I search for the biaxial strain in the (0001) plane that gives HfTe2 (CdI2 type) a volume per atom of 29.764 Å³, within 0.100 Å³. The runs use r2SCAN+D3(BJ) in GPAW. Keep in mind that the setup allows -3.6, -2.4, -1.2 and 0 % and nothing else.

At 0 %, the first run comes out at 30.554 Å³. So far the value comes out too high. I choose −1.2 % next because stretching a crystal usually gives it more volume, and it gives 30.019 Å³. That is the right direction, but not yet far enough. At −2.4 %, further on, I get 29.447 Å³. Although 29.764 Å³ falls between the results for the neighbouring settings −2.4 % and −1.2 %, neither of them comes within the tolerance, so the search ends without a match. Of the two, −1.2 % comes closest with 30.019 Å³, and interpolating linearly between them puts the target near −1.7 %.